### Search for the biaxial strain in the (10-10) plane that gives LuAl2GaO6 (R3) a target band gap

At which biaxial strain in the (10-10) plane does LuAl2GaO6 (R3) have a band gap of 3.234 eV? A deviation of up to 0.030 eV is accepted. The search uses PBE+D3 calculations run in SIESTA. The calculations used structures relaxed earlier with PBE. Calculations can be performed at -1.2, 0, +1.2 and +2.4 % and at no other setting.

The first run is made at 0 %. It gives 3.625 eV. This value is too high. One run does not show which way to go. A second run is therefore made at +1.2 %. It gives 3.445 eV. A straight line through the last two runs reaches the target at about +2.6 %. The nearest available setting is +2.4 %. It gives 3.239 eV. The tolerance is met. The search concludes with three runs in total.